### Which of the crystals that contain phosphorus has the wanted effective hole mass

Which of 12 crystals that contain phosphorus has an effective hole mass of 0.278 mₑ, within 0.020 mₑ? The effective hole mass is calculated for one candidate at a time. The calculations use rSCAN in VASP. The table below shows the minimum direct gap for each candidate. These values come from earlier calculations.

| candidate | structure | minimum direct gap (eV) |
|---|---|---|
| In3As2P | P3m1 | 0.30 |
| Al4SbAs2P | Pmm2 | 1.07 |
| Ga3As2P | P3m1 | 1.25 |
| Al4As3P | Cm | 2.07 |
| Ag6BiPS6 | R3 | 1.91 |
| Ga4As3P | Cm | 1.18 |
| Ga4As3P | Amm2 | 1.16 |
| AlP | zinc blende | 3.90 |
| LiPF4 | P-43m | 3.76 |
| GaInP2 | P-4m2 | 1.34 |
| Al4As3P | Amm2 | 1.74 |
| In4AsP3 | Cm | 0.79 |

For crystals that contain phosphorus, earlier results link two properties. When the minimum direct gap is larger, the effective hole mass is mostly larger. The search follows this trend. Start with Ag6BiPS6. The calculation gives 0.642 mₑ. The result is above the target. A crystal with a smaller minimum direct gap is needed. Al4As3P (Amm2) has a minimum direct gap of 1.74 eV, and it gives 0.284 mₑ. The value lies within the tolerance. The crystal we wanted has been found.